Calculations with PET-OMat-S in UPET, one candidate at a time, are to find which of 11 crystals that contain silicon has an elastic constant C13 of 24 GPa within 4 GPa.

For each candidate the formation energy is known from earlier calculations and appears in the following table.

```
candidate	formation energy (eV/atom)
Nb3Co3Si2Ge (P-6)	-0.55
VCo6Si3Ge3 (P6mm)	-0.32
Si3P4 (P6_3/m)	0.07
Ti3FeSi4 (R3)	-0.48
Si2SnPb5 (P3m1)	0.33
Si14SnC (P-42m)	0.11
PdWSi (I4mm)	-0.02
V2SiC (R-3m)	-0.47
Pd4SiGe (P-6m2)	-0.46
Ti2Si3C5 (R3m)	-0.16
TaV5Si2C4 (P-3m1)	-0.56
```

For crystals that contain silicon, earlier results show that a higher formation energy mostly goes with a lower elastic constant C13, and this guides the choice.

First, Ti2Si3C5 is calculated, giving 104 GPa. Since the result is too high, Si2SnPb5 is taken next, with its higher formation energy of 0.33 eV/atom. It gives 26 GPa. The crystal sought is thus found, its value meeting the target of 24 GPa within the tolerance.